For Na3LiBr4 (P-43m), I searched for the share of Br replaced by Cl that sets its band gap to 5.100 eV, within 0.040 eV, using AM05 in ABINIT. Before these calculations, I had relaxed the crystal structures with PBE. Only the following settings could be computed: 0, 25, 50, 75 and 100 %.

The first calculation, at 50 %, comes out at 4.378 eV. The value is below the target. With only one point I cannot yet tell the direction, so my second run is at 0 %, giving 4.356 eV. Since that went the wrong way, I switched to 100 % on the other side, which gives 5.081 eV. This falls within the tolerance, and I stopped there.